# A scan over the strain along [1-100] under uniaxial stress to reach a wanted volume per atom for Co (hcp)

Our aim is a volume per atom of 10.743 Å³ for Co (hcp), within 0.010 Å³. The setting to vary is the strain along [1-100] under uniaxial stress, and each run is a PET-OMat-S calculation in UPET 0.3.1. Runs can be done at -2, -1, 0, +1 and +2 %, but not at any setting in between or beyond.

We start at +2 % and get 10.900 Å³. The value we have is too high, and we know that stretching a crystal usually gives it more volume. That points us to 0 %. This run gives 10.792 Å³. A linear estimate from the last two runs points to about -0.9 %. We use -1 %, the nearest setting we can run, and obtain 10.737 Å³. This result is close enough, so no further runs are needed.